Finding a crystal with a given ionisation energy among films with (010) faces

Below, 14 films with (010) faces are examined one at a time until one has an ionisation energy within 0.200 eV of 6.647 eV. Each ionisation energy is calculated with PBEsol in the unnamed plane-wave code.

The table below lists the mean nearest-neighbour distance of each candidate, taken from earlier calculations.

| candidate | crystal structure | film | mean nearest-neighbour distance (Å) |
|---|---|---|---|
| ZnHg3Te2Se2(010) | Cm | 10.9 Å | 2.57 |
| AlIn2SbP2(010) | Imm2 | 10.6 Å | 2.52 |
| SiO2(010) | Pna2_1 | 7.0 Å | 1.58 |
| ZnCdHg4Se6(010) | Cm | 6.4 Å | 2.54 |
| Na2PbO2(010) | P2_12_12_1 | 10.1 Å | 2.22 |
| Sr2MgSb2(010) | Cmc2_1 | 8.8 Å | 3.00 |
| Nb2O5(010) | Pmmn | 19.3 Å | 1.86 |
| Ge3Sn3Te3SeS2(010) | Cm | 12.4 Å | 2.62 |
| KClO3(010) | P2_1/m | 16.8 Å | 1.75 |
| Na2Ag3Cl5(010) | C2/m | 5.9 Å | 2.57 |
| CaF2(010) | Pnma | 7.1 Å | 2.23 |
| Al4GaAs5(010) | Cm | 4.0 Å | 2.39 |
| Y2Hf2O7(010) | C2/m | 14.1 Å | 2.00 |
| Pb5Te2Se2S(010) | R3m | 8.8 Å | 2.86 |

For films with (010) faces, earlier results suggest that a larger mean nearest-neighbour distance usually comes with a lower ionisation energy, and the search follows this.

1. The first candidate is Pb5Te2Se2S(010), whose ionisation energy comes out at 4.766 eV.
2. The value lies below the target. The next candidate, Na2PbO2(010), has a smaller mean nearest-neighbour distance of 2.22 Å and yields 3.996 eV.
3. Na2PbO2(010) moves the result away from the target, against what its mean nearest-neighbour distance would suggest. The search continues with this in mind. Since the value falls short of the target, SiO2(010) was taken next because of its smaller mean nearest-neighbour distance of 1.58 Å. The result is 7.984 eV.
4. The last two results, joined by a straight line, suggest a mean nearest-neighbour distance of about 1.79 Å. Among those left, KClO3(010) (1.75 Å) is closest. The result is 6.705 eV.

This crystal meets the target of 6.647 eV, and the search stops after four runs.